From a set of 8 crystals of three elements, a crystal with an effective hole mass of 0.483 mₑ, allowing a deviation of 0.030 mₑ, is to be found. Each candidate is calculated individually in VASP at the MN15-L level. Relaxed structures from r2SCAN served as input for the calculations reported here.

Earlier calculations provide the band gap for each candidate. These values are collected below.

| candidate | structure | band gap (eV) |
|---|---|---|
| In3AsP2 | I-4m2 | 0.884 |
| BaPtS3 | P6_3/mmc | 1.159 |
| PbTiO3 | cubic perovskite | 2.231 |
| Al4GaSb5 | I-4 | 1.335 |
| ScAlO3 | R-3c | 5.176 |
| MgHgTe2 | P3m1 | 0.610 |
| Al4GaAs5 | I-4 | 1.786 |
| Al4SbAs3 | Amm2 | 1.146 |

Candidates are selected using a trend found in earlier results for crystals of three elements: those with a larger band gap mostly have a larger effective hole mass.

A first calculation is made for MgHgTe2, yielding 0.163 mₑ.

The last result falls short of the target. A candidate with a larger band gap is therefore calculated: Al4GaAs5 (1.786 eV), which yields 0.289 mₑ.

A larger band gap is sought in the next candidate because the last result lies below the target. This leads to PbTiO3, with 2.231 eV, which gives 0.440 mₑ.

This result is below the target, so a crystal with a larger band gap is taken next: ScAlO3, whose band gap is 5.176 eV. It gives 0.910 mₑ.

The search was ended at this stage. According to the guiding rule and the values computed so far, a band gap between 2.231 eV and 5.176 eV would be required. None of the untried candidates has a band gap in that range. The closest value, 0.440 mₑ, was obtained for PbTiO3.